## Search among point defects in crystals that contain silicon for a target substitution energy

Which of 9 point defects in crystals that contain silicon has a substitution energy of 4.149 eV, within 0.200 eV? The search answers this by calculating one candidate at a time with r2SCAN in VASP 6.6.1.

The following table gives the change in volume per atom of each candidate. The values come from earlier calculations.

| candidate | crystal structure | defect | change in volume (%) |
|---|---|---|---|
| NbSi2C3 | P3m1 | B-doped, cell of 24 atoms | 1.3 |
| Ni3Si | Cu3Au type | Sb-doped, cell of 32 atoms | 2.6 |
| TaSiAs | P4/nmm | Nb-doped, cell of 24 atoms | 0.1 |
| TiNiSi4 | P4/mmm | Co-doped, cell of 24 atoms | 0.0 |
| Si5Ge7 | R3 | P-doped, cell of 24 atoms | -0.1 |
| ZnAg2SiO4 | Pc | Ga-doped, cell of 32 atoms | 0.8 |
| Si3Ge5 | Pmm2 | Ga-doped, cell of 32 atoms | 0.0 |
| Hf3SiO8 | Immm | Sb-doped, cell of 48 atoms | 2.9 |
| SiSn2 | Imma | Al-doped, cell of 30 atoms | -1.4 |

Within point defects in crystals that contain silicon, the substitution energy is mostly higher where the change in volume per atom is larger. This rule from earlier results directs the search. The first run is for P-doped Si5Ge7. It gives 0.489 eV. Too low a value calls for a larger change in volume per atom. The next candidate is Sb-doped Ni3Si, at 2.6 %. The result is 1.593 eV. This result is too low. A crystal with a larger change in volume per atom is therefore next. This is Sb-doped Hf3SiO8, with a change in volume per atom of 2.9 %. It gives 4.099 eV. This is within the tolerance. This crystal is the one sought.